The task is to determine the share of In replaced by B at which the density of InP (zinc blende) reaches 3.404 g/cm³, within 0.200 g/cm³. This is addressed by calculations with PET-OMAD-S in UPET. Calculations are available only at the following settings: 0, 25, 50, 75 and 100 %.

An initial run is made at 25 % and gives 4.699 g/cm³.

This is above the target. As a single run does not show in which direction to move, a second run is made at 50 %. It gives 4.443 g/cm³.

The last step went in the right direction but not far enough. The next run, at 100 %, gives 3.008 g/cm³.

A linear estimate from the last two runs places the target near 86 %. The run is therefore made at 75 %, the closest available setting, and gives 3.851 g/cm³.

No setting is found. The target of 3.404 g/cm³ falls between the results of 75 % and 100 %, which are adjacent settings, and neither is within the tolerance. The result for 100 %, 3.008 g/cm³, is the closer of the two. Linear interpolation gives about 88 % as the setting that would meet the target.